**A step-by-step screen of films that contain antimony for a wanted surface energy**

The task is to pick out, from 9 films that contain antimony, one that has a surface energy of 0.58 J/m² within 0.01 J/m². We calculate the surface energy for a single candidate at a time with PET-OMat-S+D3(BJ), run in UPET. Before we start, it helps to look at what earlier calculations tell us. The following table gives the mean nearest-neighbour distance for each candidate.

| candidate | crystal structure | film | mean nearest-neighbour distance (Å) |
|---|---|---|---|
| GaIn2Sb3(100) | I-4m2 | 4.5 Å | 2.7429 |
| Ga3SbAsP(100) | Imm2 | 8.1 Å | 2.4442 |
| GaInSbAs(11-20) | R3m | 10.8 Å | 2.5527 |
| RhSb3(110) | Im-3 | 3.3 Å | 2.5466 |
| Ga3Sb2As(100) | I-4m2 | 8.5 Å | 2.5637 |
| Al2Ga3Sb5(11-20) | R3m | 6.5 Å | 2.6651 |
| GaInSb2(11-20) | R3m | 6.8 Å | 2.7123 |
| Al4GaSb4As(010) | Cm | 8.7 Å | 2.5787 |
| LaZnSbO(100) | P4/nmm | 8.4 Å | 2.4636 |

To choose among the candidates, we rely on earlier results for films that contain antimony. In those, a larger mean nearest-neighbour distance has mostly been accompanied by a lower surface energy.

To get started, we calculate Al4GaSb4As(010) and obtain 0.75 J/m². To bring the value down toward the target, we pick a crystal with a larger mean nearest-neighbour distance, namely GaInSb2(11-20) with 2.7123 Å. It yields 0.58 J/m². With this result we have found the crystal we were after, and no further calculations are needed. In total, the search for 0.58 J/m² took two runs.